# Density of states near the Fermi level among crystals of space group P2/m that contain selenium

Our aim was to find a candidate among 11 crystals of space group P2/m that contain selenium with a density of states near the Fermi level within 0.01 states/eV per atom of 0.19 states/eV per atom. The calculations were done one crystal at a time in GPAW with PBEsol.

From earlier calculations we already know the volume per atom for every candidate. These values are shown here:

| candidate | volume per atom (Å³) |
|---|---|
| LiNiSe2S2 | 17.359 |
| NiAgSe2S2 | 18.269 |
| AuBiSe4 | 25.199 |
| NaLiV2Se4 | 19.228 |
| ScInTe2Se | 26.553 |
| MnGaSe2I | 25.532 |
| NiPdTe2Se2 | 20.399 |
| MnGaSe2Br | 23.540 |
| MnGaSe2Cl | 22.062 |
| NiCuSe2S2 | 16.718 |
| PdPtTe2Se2 | 21.851 |

To pick candidates, we used a trend from earlier results for crystals of space group P2/m that contain selenium. There, a larger volume per atom mostly comes with a lower density of states near the Fermi level.

For PdPtTe2Se2, our first candidate, we get a density of states near the Fermi level of 0.41 states/eV per atom. This is higher than we want, so we went to AuBiSe4, whose volume per atom of 25.199 Å³ is larger. We get 0.19 states/eV per atom. Since this is within the tolerance of the target, we can stop here.